Runs with LDA in VASP are used to locate the biaxial strain in the (0001) plane at which the mean nearest-neighbour distance of HfSnSe2S2 (P3m1) equals 2.5786 Å, within 0.0020 Å. Only the following settings are open for runs: -3.6, -2.4, -1.2 and 0 %.

At 0 % the first run gives 2.5842 Å. Current value: too high. Since stretching a crystal usually moves its atoms apart, the next setting is -1.2 %. Result: 2.5741 Å. -1.2 % and 0 % are adjacent settings. The target 2.5786 Å lies between their results, but neither is within tolerance. Closest: -1.2 %, with 2.5741 Å. Linear interpolation between the two reaches the target at about -0.7 %.